Searching crystals that contain sulfur for a wanted minimum direct gap

Which of 10 crystals that contain sulfur has a minimum direct gap of 2.35 eV, within 0.10 eV? The minimum direct gap was calculated with r2SCAN in GPAW, one candidate at a time.

Below, each candidate is listed with its mean nearest-neighbour distance as found in earlier calculations.

```
candidate	structure	mean nearest-neighbour distance (Å)
Pb4Se3S	Pm-3m	3.064
Be2SeS	P-4m2	2.157
KAg2PS4	I-42m	2.337
K2HgSnTe2S2	Fmm2	2.697
ZrSnSe2S2	Cm	2.589
Li2CdSiS4	I-4	2.268
Ge2SnS2O4	P1	1.876
B2S3	P3_121	1.805
SiS2	I-42d	2.141
TlBS3	P2_1/c	2.169
```

The choice is guided by earlier results for crystals that contain sulfur. In these, crystals with a larger mean nearest-neighbour distance mostly have a smaller minimum direct gap.

The search begins with ZrSnSe2S2, which gives 0.27 eV.

Since the value is too low, the next candidate should have a smaller mean nearest-neighbour distance. That is Ge2SnS2O4, at 1.876 Å, and it yields 2.29 eV.

This crystal is the one we were looking for, so the search stops here.